The target is a formation energy of -0.53 eV/atom, with a tolerance of 0.02 eV/atom. We compute candidates from 11 crystals of space group Pa-3 one after the other, using PBEsol in VASP 6.6.1. The table below lists the volume per atom of each candidate from earlier calculations.

```json
[
  {"candidate": "PdAs2", "volume per atom (Å³)": 17.88},
  {"candidate": "CoS2", "volume per atom (Å³)": 13.10},
  {"candidate": "CuSe2", "volume per atom (Å³)": 18.45},
  {"candidate": "GaSb", "volume per atom (Å³)": 26.00},
  {"candidate": "CuBr", "volume per atom (Å³)": 19.44},
  {"candidate": "TiO2", "volume per atom (Å³)": 9.50},
  {"candidate": "BaSb2", "volume per atom (Å³)": 44.11},
  {"candidate": "SnP2", "volume per atom (Å³)": 20.78},
  {"candidate": "GeP2", "volume per atom (Å³)": 17.39},
  {"candidate": "SiP2", "volume per atom (Å³)": 15.37},
  {"candidate": "WAs2", "volume per atom (Å³)": 19.37}
]
```

Among crystals of space group Pa-3, a larger volume per atom mostly goes with a higher formation energy, according to earlier results. We use this to pick the next candidate.

The first candidate is GaSb, and its formation energy comes out as -0.04 eV/atom. Since the result is too high, we go to a smaller volume per atom: SnP2, at 20.78 Å³, gives -0.03 eV/atom. Against the rule of thumb, SnP2 takes us further from the target, so the volume per atom alone does not decide. The search goes on. To lower the result, we pick SiP2, whose volume per atom is smaller at 15.37 Å³. The calculation gives -0.21 eV/atom. This is too high, so we take a crystal with a smaller volume per atom next: CoS2, whose volume per atom is 13.10 Å³. It gives -0.52 eV/atom. With its value inside the tolerance around the target of -0.53 eV/atom, this crystal completes the search after four runs.